A search among sheets that contain selenium for a chosen interlayer binding energy

The question was which of 11 sheets that contain selenium had an interlayer binding energy of 0.1536 J/m², within 0.0080 J/m². The interlayer binding energy was calculated for one candidate at a time with LDA in VASP. Values of the layer spacing for all candidates came from earlier calculations and are shown below.

| candidate | form | layer spacing (Å) |
|---|---|---|
| PtSe2 | parallel, Se over Pt | 5.55 |
| WSe2 | parallel, Se over W | 6.42 |
| Bi2Te2Se | turned 180°, Te over Se | 10.95 |
| PbSe | turned 180°, Pb over Pb | 4.23 |
| NbSe2 | parallel, Se over Se | 6.72 |
| GaSe | turned 180°, Se over Se | 8.55 |
| ZrSeS | parallel, Se over Se | 5.82 |
| NbSeS | turned 180°, Se over a hollow | 5.91 |
| MoSe2 | turned 180°, Se over Mo | 6.37 |
| WSeS | turned 180°, S over a hollow | 6.38 |
| Sb2TeSe2 | parallel, Se over Se | 10.53 |

Among sheets that contain selenium, earlier results had shown that a larger layer spacing was mostly accompanied by a lower interlayer binding energy. I used this to choose the next candidate.

The first candidate was Bi2Te2Se, whose interlayer binding energy came out as 0.1056 J/m². As the result lay below the target, GaSe was taken next for its smaller layer spacing of 8.55 Å, and it gave 0.0660 J/m². Contrary to the rule of thumb, GaSe moved the result away from the target. The layer spacing evidently did not decide the outcome on its own, and the search went on. Since the result was too low, the next candidate was chosen with a smaller layer spacing. This was MoSe2 (6.37 Å), which gave 0.2217 J/m². From the last two results, a straight line suggested a layer spacing of about 7.32 Å. Among those left, NbSe2 was nearest at 6.72 Å, and its result was 0.1580 J/m². This was the crystal that had been sought, and the search ended there.